Calculations with PBE in the unnamed plane-wave code were run to find the biaxial strain in the plane normal to [111] that brings the volume per atom of ZrC (rock salt) to 13.29 Å³, within 0.03 Å³. Runs are restricted to -2.5, -2.08, -1.67, -1.25, -0.83, -0.42, 0, +0.42, +0.83, +1.25, +1.67 and +2.5 %, and no intermediate settings can be computed.

The search begins at 0 %, which gives 13.05 Å³. It is known that stretching a crystal usually gives it more volume. As the current value is too low, the next setting is +2.5 %, and it gives 13.52 Å³. From a linear estimate through the last two runs, the target lies at about +1.28 %. The closest setting, +1.25 %, gives 13.29 Å³. The target of 13.29 Å³ is met within the tolerance, and no further runs are needed.